# Which biaxial strain in its plane gives Sb2Te3 (single layer) the electron affinity we want?

In this exercise, we look for the biaxial strain in its plane at which Sb2Te3 (single layer) has an electron affinity of 4.371 eV, to within 0.010 eV. The calculations use HSE06 in VASP 6.6.1. Before these calculations, all structures were relaxed with PBE. You can only run the calculation at the following settings: -0.5, 0, +0.5 and +1 %.

We start at 0 % and get 4.290 eV. The result is too low, but a single run cannot tell us which way to move. A second run at −0.5 % gives 4.207 eV. Fitting a straight line through the last two runs gives about +0.49 % for the target. The next run is therefore at +0.5 %, the nearest available setting, and gives 4.376 eV. We are within the tolerance now, so the search stops here after three runs.

The table gives the complete set of runs described above, from first to last.

| strain (%) | electron affinity (eV) |
|---|---|
| 0 | 4.290 |
| −0.5 | 4.207 |
| 0.5 | 4.376 |